## Adjusting share of As replaced by P to reach a chosen mean nearest-neighbour distance for InAs (zinc blende)

This search looks for the share of As replaced by P giving InAs (zinc blende) a mean nearest-neighbour distance of 2.587 Å, with a tolerance of 0.004 Å. Each run is a SevenNet-0 calculation in SevenNet. Worth bearing in mind that runs are limited to 0, 25, 50, 75 and 100 %.

Starting at 100 %, the result is 2.580 Å.

Value too low on the first run, at the limit of the range. With only one side left to try, 50 % is the obvious next step. It returns 2.604 Å.

The last two runs, joined by a straight line, point to roughly 85 %. Running at 75 %, the nearest available, gives 2.590 Å.

This meets the target of 2.587 Å to within the tolerance, and the search ends.

The runs above are tabulated here in the sequence they were done.

```
share replaced (%)  mean nearest-neighbour distance (Å)
100                                               2.580
50                                                2.604
75                                                2.590
```